CuRh2O4 (spinel): search over pressure for a target volume per atom

Calculations with MACE-MPA-0 in MACE 0.3.16 were used to find the pressure that brought the volume per atom of CuRh2O4 (spinel) to 11.4 Å³, within 0.1 Å³. Settings available for the runs: 0, 3, 6 and 9 GPa. Nothing in between could be run.

Started at 6 GPa. Result: 11.0 Å³. Since the value was too low and pressure lowers the volume per atom, the setting was moved to 3 GPa. That run gave 11.2 Å³. A linear estimate placed the target at about 0.0 GPa. The run was made at 0 GPa instead, as the nearest possible setting, and gave 11.4 Å³. The result lay within the tolerance, so the search stopped there.